The task is to find, among 13 point defects in crystals that contain aluminium, one with a change in volume per atom of 6.6 %, to within 0.2 %. Each candidate needs its own GFN1-xTB calculation in tblite 0.8.0.

Previous calculations supply the distance to the site's neighbours of all candidates, listed below.

```
candidate	crystal structure	defect	mean distance to neighbours (Å)
AlInAsP	R3m	Zn-doped, cell of 28 atoms	2.5110
Al5AsP4	R3m	Se-doped, cell of 40 atoms	2.5095
AlGa4As4P	R3m	Sn-doped, cell of 30 atoms	2.6134
Al2Ga2SbAs3	Pmm2	Te-doped, cell of 32 atoms	2.6782
Al2GaAs2P	I-4m2	25% Se	2.5720
Al2InP3	P3m1	Mg-doped, cell of 24 atoms	2.4971
Al2In2AsP3	Pm	Te-doped, cell of 32 atoms	2.7970
Al5GaAs6	Cm	20% Pb	2.7981
AlIn6As2P5	R3m	16.7% Si	2.4026
AlInP2	R3m	Zn-doped, cell of 52 atoms	2.5258
Al2AsP	Cm	Cd-doped, cell of 36 atoms	2.6784
AlGaIn2P4	R3m	6.25% Te	2.7958
Al4As3P	Amm2	Hg-doped, cell of 64 atoms	2.6541
```

We pick candidates with a simple rule that holds for point defects in crystals that contain aluminium: a larger distance to the site's neighbours usually comes with a larger change in volume per atom.

First you compute AlGaIn2P4 with 6.25% Te and get 2.5 %.

The result lies below the target. You move to a larger distance to the site's neighbours and pick Al5GaAs6 with 20% Pb (2.7981 Å), which yields 6.5 %.

That matches the target of 6.6 %, and the search ends after two runs.